From 11 crystals of space group Pmm2, a crystal with a volume per atom of 29.67 Å³, within 0.70 Å³, is to be found. Candidates are calculated singly with PET-OMat-S+D3(BJ) in UPET 0.3.1.

Known values of the mean atomic mass for all candidates are as follows.

<table>
<tr><th>candidate</th><th>mean atomic mass (u)</th></tr>
<tr><td>Zr3HfO8</td><td>48.3</td></tr>
<tr><td>Hf2BrN2Cl</td><td>83.4</td></tr>
<tr><td>YScAlInN4</td><td>41.5</td></tr>
<tr><td>GaIn3As4</td><td>89.2</td></tr>
<tr><td>Ta2NbVO10</td><td>47.6</td></tr>
<tr><td>Sc2GaInN4</td><td>41.3</td></tr>
<tr><td>ZnHgTeSe</td><td>118.1</td></tr>
<tr><td>Zr2BrN2Cl</td><td>54.3</td></tr>
<tr><td>In4SbAs2P</td><td>95.2</td></tr>
<tr><td>Ti2BrN2Cl</td><td>39.9</td></tr>
<tr><td>GaIn3Sb2As2</td><td>100.9</td></tr>
</table>

In choosing among the candidates, use is made of the observation that, for crystals of space group Pmm2, a higher mean atomic mass mostly goes with a larger volume per atom.

A volume per atom of 11.23 Å³ is obtained for Sc2GaInN4, the first candidate. This is too low, so a crystal with a higher mean atomic mass is taken next: GaIn3Sb2As2, with 100.9 u. It gives 30.17 Å³. This crystal is therefore the one that was sought, and the search ends.